The question here is at which biaxial strain in the (100) plane the minimum direct gap of Al2GaInO6 (Cm) reaches 2.744 eV, within 0.020 eV. We answer it with PBE+D3(BJ) calculations in CP2K 2026.2. Before any of this, the structures had already been relaxed with PBEsol. The list of possible settings is short: 0, +1.5, +3 and +4.5 %. Nothing outside that list can be run.

The first run is at 0 %, and it gives 3.010 eV. Starting at the edge of the available settings gave a value above what we want. Nothing lies past that edge, so the search can only continue inward, with +1.5 %. That run gives 2.887 eV.

From the last two runs, a linear estimate says about +3.2 %. We go to +3 %, as close as we can get, and the result is 2.746 eV. That falls within the tolerance, so we are done.